I look for the biaxial strain in the (0001) plane at which the band gap of KCaCO3F (P-6m2) comes to 4.389 eV, within 0.004 eV, using PBE in VASP. Only the settings -2, -1, 0, +1 and +2 % can be calculated here.

The first run, at 0 %, gives 4.350 eV.

That is too low, and from one run I cannot tell which way to go, so I make a second run at −2 %. It gives 4.397 eV.

The target lies between the results at −2 % and 0 %, so I try −1 %, which lies between them. It gives 4.377 eV.

The closest result I obtained is 4.397 eV, for −2 %. It is not within the tolerance of the target. The neighbouring settings −2 % and −1 % bracket 4.389 eV, and a straight line between their results crosses it at about −1.6 %.